Among 10 crystals that contain boron, I want the one whose formation energy comes to −0.4066 eV/atom within 0.0500 eV/atom. The formation energy is calculated with PBEsol in Quantum ESPRESSO, candidate by candidate.

The candidates with their known mean atomic mass:

| candidate | mean atomic mass (u) |
|---|---|
| AlIn3B2Sb3P3 (P31m) | 71 |
| YScB4 (Immm) | 30 |
| GaInBN3 (P3m1) | 40 |
| B3Bi3N8 (P-6) | 55 |
| Fe3NiB4 (Pm) | 34 |
| Fe3PtB4 (Imm2) | 51 |
| BPS2O2 (C2) | 23 |
| ScBN2 (R3m) | 21 |
| Ba2NiB6O12 (R-3) | 28 |
| Al3GaInB3N8 (Pm) | 26 |

For crystals that contain boron, earlier results suggest that the formation energy is mostly higher where the mean atomic mass is higher. I pick candidates on that basis.

1. I begin with YScB4 and get −0.7218 eV/atom.
2. That is below the target. I move to a higher mean atomic mass and take Fe3NiB4 (34 u), which gives −0.4158 eV/atom.

This crystal meets the target of −0.4066 eV/atom, and the search is over.